ScAs (rock salt): work function controlled by thickness of a film with (001) faces

The aim was to find the thickness of a film with (001) faces for which the work function of ScAs (rock salt) equals 4.363 eV within 0.006 eV. All runs used PBEsol in the unnamed code. Calculations are available only at the following settings: 8.1, 10.8, 13.5 and 16.2 Å.

At 16.2 Å, the calculation gives 4.406 eV. The first run used the extreme setting and returned a value that was too high. This left settings on a single side of it, of which 13.5 Å was tried next. The result was 4.360 eV. The tolerance is thus satisfied, and the search terminates after two runs.